# Search among films with (010) faces that contain tellurium for a target surface energy

Goal: among 11 films with (010) faces that contain tellurium, a crystal with a surface energy of 0.568 J/m² (within 0.010 J/m²). Each candidate was run singly with SevenNet-0 in SevenNet. Known from previous calculations, the mean nearest-neighbour distance of the candidates was as follows.

```
candidate,crystal structure,film,mean nearest-neighbour distance (Å)
Zn2CrTe3(010),Imm2,19.8 Å,2.664
Te(010),Pm-3m,6.8 Å,3.071
GeSn2Te2Se(010),P2_1/m,4.3 Å,2.796
GaInTeS2(010),Imm2,15.0 Å,2.425
Pb5Te3Se2(010),C2/m,12.6 Å,3.029
FeTe2(010),Pnnm,15.6 Å,2.515
Cd5Te4Se(010),R3m,6.9 Å,2.757
Ge6TeSe5(010),Cm,11.9 Å,2.582
Zn5HgTe6(010),Cm,6.5 Å,2.642
Ge2Sb2Te5(010),Cm,9.0 Å,2.824
InTe(010),C2/m,4.4 Å,2.929
```

Previous results for films with (010) faces that contain tellurium had shown that the surface energy was mostly lower where the mean nearest-neighbour distance was larger. This was used to pick candidates. Started with GeSn2Te2Se(010), which gave 0.111 J/m². Result too low. Moved to a smaller mean nearest-neighbour distance with FeTe2(010) (2.515 Å): 0.572 J/m². That matched the target of 0.568 J/m² within the tolerance, and the search among crystals stopped here.